Calculations with PBEsol in GPAW are used to find the biaxial strain in the (111) plane at which the strain normal to the plane of BaSrTi2O6 (Fm-3m) comes to −0.9 %, within 0.1 %. The available runs cover -1.5, -0.75, +0.75 and +1.5 % and nothing in between.

The search opens at +0.75 %, where the result is −0.4 %. It is known that a crystal that is stretched in a plane usually gets thinner across it. With the current value too high, the search moves to +1.5 % and obtains −0.9 %. This lies close enough to the target to end the search.